## Band gap of WMoTeS3 (single layer) as a function of biaxial strain in its plane, and where it meets the target

The task was to find, by calculation with HSE06@PBE in GPAW 26.7.0, the biaxial strain in its plane at which WMoTeS3 (single layer) has a band gap of 1.73 eV within 0.03 eV. I should mention that the geometries were relaxed with r2SCAN before these calculations were done. Keep in mind that we can run it at 0, +0.8, +1.6 and +3.2 %, and at no other setting.

The first setting tried was 0 %, and it gave 1.86 eV. Next comes +1.6 %, with a result of 1.56 eV. The reason for this choice is that the first run, at an end of the available settings, gave a value that was too high, which leaves only one side open. Going by a straight line through the last two points, the target should be reached near +0.69 %. The nearest available setting, +0.8 %, gave 1.72 eV. That meets the target within the tolerance, so there was no need to go further. In all, the search used three runs.